## Finding a target transverse speed of sound among crystals that contain germanium

The goal is a crystal with a transverse speed of sound of 1.7 km/s. A deviation of up to 0.1 km/s is accepted. There are 10 crystals that contain germanium to choose from. We calculate them one by one with PET-OMat-S in UPET. We already know the mean atomic mass of every candidate. The values are listed here.

| candidate | structure | mean atomic mass (u) |
|---|---|---|
| Ti2Ag2SiGe | Pmn2_1 | 68.7 |
| TaNi6Si3Ge3 | P-6m2 | 64.3 |
| PdIrGe2 | Pmc2_1 | 111.0 |
| Si6GeSn2C3 | Cm | 42.9 |
| LaMg2Ge2 | P-3m1 | 66.6 |
| MnPtGe | P6_3/mmc | 107.5 |
| Ni3PdGe4 | Pm | 71.6 |
| Pd5RuGe3 | Amm2 | 94.6 |
| Co3Ni4Ge4 | P3m1 | 63.8 |
| Pd6Si2Ge | P-62m | 85.3 |

Among crystals that contain germanium, earlier results link a higher mean atomic mass to a lower transverse speed of sound in most cases. This guides the search.

The search begins with Pd5RuGe3, which gives a transverse speed of sound of 1.9 km/s. The value exceeds the target. A higher mean atomic mass is called for. MnPtGe has 107.5 u and gives 1.6 km/s. This meets the target of 1.7 km/s, so the search ends here.